The target is an electron affinity of 3.32 eV for SiGe (zinc blende), within 0.04 eV, and the setting to find is the thickness of a hydrogen-capped film with (110) faces. The runs used HSE06@PBE in GPAW 26.7.0. Structure relaxation was done earlier, with PBEsol. The setup allows runs at 3.9, 9.8, 15.7 and 21.5 Å and at no other settings.

Run one, at 9.8 Å: 3.15 eV. The value lies below the target. To learn which way to go, a second run was made at 21.5 Å, giving 3.43 eV.

The target lies between the results at 9.8 Å and 21.5 Å, so the next run is at 15.7 Å, between them. It gives 3.33 eV. The result is within the tolerance. The search is finished after three runs.